Calculations with PBE+D3(BJ) in GPAW are carried out at several values of the number of layers until the band gap of ZrSe2 (P6_3/mmc) lies within 0.04 eV of 0.76 eV. Calculations are available at the following settings only: 1, 2, 3 and 5 layers.

At 3 layers, the starting point, the result is 0.15 eV. The result lies below the target. To learn which way to go, a second calculation is made at 1 layer, giving 0.78 eV. This falls within the tolerance of the target, so the search ends.